Question: which of 12 indium-doped crystals has a substitution energy of 1.04 eV, within 0.10 eV? The substitution energy is calculated for one candidate at a time with PET-OMat-S+D3(BJ) in UPET.

Known values of the distance to the site's neighbours, from earlier calculations, are as follows.

| candidate | crystal structure | defect | mean distance to neighbours (Å) |
|---|---|---|---|
| WS2 | R3m | In-doped, cell of 48 atoms | 2.555 |
| MgZnGeSnO6 | R3 | In-doped, cell of 40 atoms | 2.183 |
| WMoTeS3 | P3m1 | In-doped, cell of 24 atoms | 2.559 |
| WMoSe3S | P3m1 | In-doped, cell of 24 atoms | 2.625 |
| LaAlO3 | R-3c | In-doped, cell of 40 atoms | 2.097 |
| Ga2SeS | P-6m2 | In-doped, cell of 32 atoms | 2.596 |
| MgCu2SiS4 | Pmn2_1 | In-doped, cell of 32 atoms | 2.438 |
| BaSi2 | Pnma | In-doped, cell of 24 atoms | 2.757 |
| ZnSnO3 | R32 | In-doped, cell of 40 atoms | 2.193 |
| Mg5Zn2O7 | C2/m | In-doped, cell of 42 atoms | 2.211 |
| Rb2SnBr6 | Fm-3m | In-doped, cell of 36 atoms | 2.696 |
| HfSnS4 | P-3m1 | In-doped, cell of 24 atoms | 2.612 |

For indium-doped crystals, earlier results link a larger distance to the site's neighbours to a lower substitution energy in most cases. The choice of candidates follows that trend.

1. First up is In-doped Ga2SeS, at 0.40 eV.
2. The value is below target. A smaller distance to the site's neighbours should help, so In-doped WS2 (distance to the site's neighbours 2.555 Å) was run next and gives 4.24 eV.
3. That is too high, so a crystal with a larger distance to the site's neighbours is next: In-doped WMoTeS3, with a distance to the site's neighbours of 2.559 Å. It gives 3.92 eV.

Search status: closed without a match. Based on the results so far and the rule guiding the search, the wanted crystal should have a distance to the site's neighbours between 2.559 Å and 2.596 Å. None of the untried candidates falls in that range. The closest result was that of In-doped Ga2SeS, at 0.40 eV.